Calculations with PBEsol, performed in Quantum ESPRESSO, are used to find the biaxial strain in the (10-10) plane at which TaNbN2 (P-6m2) has a mean nearest-neighbour distance of 2.2003 Å, allowing a deviation of 0.0005 Å. Calculations are available only at the settings 0, +1.2, +2.4 and +3.6 %.

Starting at 0 %, the calculation produces 2.1919 Å. The value so far is too low. Since stretching a crystal usually moves its atoms apart, the next run used +2.4 %, which gave 2.2002 Å. The result falls within the tolerance, which ends the search after two runs.